Target: a density of 5.935 g/cm³ for Cu3SbSe4 (I-42m), within 0.008 g/cm³. To get there, the biaxial strain in the (110) plane is changed and each run is calculated in VASP 6.6.1 with PBEsol. The available settings are -2.25, -1.5, -0.75 and 0 %, and no others can be run.

Beginning with 0 %, the value comes out at 5.875 g/cm³. Current value too low. As stretching a crystal usually lowers its density, -1.5 % is the setting to try now. It gives 5.957 g/cm³. Straight-line estimate: -1.10 %. The run at -0.75 %, nearest to it, yields 5.916 g/cm³. Result: no setting found. The target, 5.935 g/cm³, lies between what -1.5 % and -0.75 % give. These two are neighbours and both fall outside the tolerance. Of the two, -0.75 % is closer, at 5.916 g/cm³. A linear estimate places the target near -1.10 %.